**Finding a suitable minimum direct gap among crystals of four elements**

Using r2SCAN in GPAW 26.7.0, we calculate the minimum direct gap of 11 crystals of four elements one at a time until one reaches 4.497 eV, within 0.090 eV. The formation energy of every candidate is already known from earlier calculations and is collected below.

| candidate | formation energy (eV/atom) |
|---|---|
| Be3HgSe2S2 (Pmm2) | -0.81 |
| Na3CaLuSe4 (P-43m) | -1.45 |
| Na2TaNbO6 (C2) | -2.76 |
| CdSnPbCl6 (P312) | -1.23 |
| Mg2Ge2N3Cl3 (R3) | -0.77 |
| Na2Cu2TeSe (P4mm) | -0.64 |
| Al4GaSb4As (Cm) | -0.33 |
| Rb2Cu2TeSe (P4mm) | -0.64 |
| Hf2SnPbO6 (Amm2) | -2.70 |
| K2GeSnI6 (Pm) | -1.07 |
| TiSiN2O (Cc) | -1.84 |

For crystals of four elements, earlier results indicate that the minimum direct gap is mostly smaller where the formation energy is higher. This relation helps in choosing which candidate to try. Starting with Al4GaSb4As, we obtain a minimum direct gap of 1.201 eV. As the value is too low, the next candidate should have a lower formation energy. For Na2TaNbO6, with -2.76 eV/atom, the calculation gives 4.461 eV. Since this result falls within the tolerance, this is the crystal that was sought, found after two runs.